### Identifying, among crystals with the zinc-blende structure, a crystal with a specified minimum direct gap

Among 10 crystals with the zinc-blende structure, a crystal is sought with a minimum direct gap of 1.056 eV, within a tolerance of 0.100 eV. The minimum direct gap of each candidate is calculated in turn with r2SCANh, using VASP. These calculations start from structures that had already been relaxed with PBEsol.

The mean atomic mass of each candidate, already known, is listed in the following table.

```
candidate,mean atomic mass (u)
InSb,118.3
InP,72.9
ZnS,48.7
CdS,72.2
ZnO,40.7
AlN,20.5
GaSb,95.7
SnC,65.4
ZnTe,96.5
ZnSe,72.2
```

Among crystals with the zinc-blende structure, a higher mean atomic mass has in earlier results mostly gone together with a smaller minimum direct gap. The search draws on this tendency.

For ZnO, the first candidate, the calculation yields 2.026 eV. Since the value exceeds the target, the next candidate should have a higher mean atomic mass. The choice falls on SnC (65.4 u), which gives 1.575 eV. The last two results, joined by a straight line, point to a mean atomic mass of about 93.8 u. This is best matched among the remaining candidates by GaSb (95.7 u), for which the value is 0.995 eV. With this value, the crystal meets the target of 1.056 eV and the search is complete after three runs.